The question is which strain along [0001] under uniaxial stress gives GeC (P6_3mc) a maximum zone-centre phonon frequency without LO shift of 853.8 cm⁻¹, to within 3.0 cm⁻¹. I answered it with r2SCAN+D3(BJ)-ATM calculations in the unnamed code. Runs are only available at -4.5, -3, -1.5 and 0 %.

Starting at 0 %: 791.4 cm⁻¹.

−1.5 % comes next, because the first run sat at the limit of the settings and fell short, leaving only one side. It gives 814.1 cm⁻¹.

Drawing a straight line through the last two results gives about −4.1 %. At −4.5 %, the closest setting, the result is 855.5 cm⁻¹.

That is within the tolerance, so the search stops here.